Target: a volume per atom of 12.1 Å³, within 0.4 Å³, among 13 crystals that contain nitrogen. Each candidate is calculated with PBE in VASP, one after the other.

The known mean atomic mass of the candidates is as follows.

```
candidate    structure  mean atomic mass (u)
YAl3N4            Cmmm                    28
YNb4N           P4/mmm                    79
Si3N4            P-43m                    20
TiSb2N3           R-3m                    56
In2SbN3          P-6m2                    66
MgGaTl2C6N6      Fm-3m                    41
AlN               Fdd2                    20
Sc3B2N            P4mm                    28
ScB2N3           P-62m                    18
YAl2N3          P4/mmm                    31
Ca2CdN2          P-3m1                    44
Y2Be2N          P4/mmm                    42
Zn3N4            Pm-3m                    36
```

Earlier results for crystals that contain nitrogen show that those with a higher mean atomic mass mostly have a larger volume per atom. The search uses this to choose the next candidate.

First calculated is Ca2CdN2. Its volume per atom comes out as 16.8 Å³. To lower the result, the search moves to a lower mean atomic mass, choosing YAl3N4 (28 u). Its result is 10.1 Å³. A straight line through the last two results puts the target at a mean atomic mass of about 33 u. Of the remaining candidates, YAl2N3 comes nearest, at 31 u, and gives 12.3 Å³. With this value inside the tolerance, the crystal is the one sought, and the workflow finishes after three runs.